### Target in-plane stress for MgS (rock salt), varying the biaxial strain in the (001) plane

The question is at which biaxial strain in the (001) plane the in-plane stress of MgS (rock salt) comes to -6.6 GPa, within 0.5 GPa. It is settled by MS2 calculations run in GPAW 26.7.0. The settings open to us are limited to -3, -1.5, +1.5 and +3 %.

A first calculation at -1.5 % yields -2.9 GPa. Next run: -3 %, chosen because the value is too high and more stretching needs more tensile stress. It gives -6.4 GPa. Target reached within the tolerance after two runs, so no further runs are needed.